**Screening of crystals of three elements for a target value of formation energy**

The aim is to identify which of 8 crystals of three elements has a formation energy of -2.80 eV/atom, within 0.10 eV/atom. The formation energy is calculated for one candidate at a time with PBE+U in VASP 6.6.1. Earlier calculations provide the volume per atom for every candidate, as shown below.

| candidate | structure | volume per atom (Å³) |
|---|---|---|
| Ti3CoO7 | R-3 | 11.9 |
| HfMn2O4 | P4_122 | 13.0 |
| Eu3Ga2Ni6 | Im-3m | 17.1 |
| Gd3Tb2Hg3 | P6_3/mcm | 29.0 |
| Rb3Co2O4 | Cmcm | 18.6 |
| NaV6O15 | Cm | 12.7 |
| Sr2EuIn7 | Cmcm | 30.2 |
| EuInAu | Pnma | 26.5 |

Earlier results for crystals of three elements show that those with a larger volume per atom mostly have a higher formation energy. This is used to guide the choice of candidates.

Starting with Sr2EuIn7, a value of -0.40 eV/atom was obtained.

To bring the value down, the search moved to a smaller volume per atom: HfMn2O4, with 13.0 Å³, gave -2.86 eV/atom.

With this result inside the tolerance, the search among the crystals was concluded after two runs.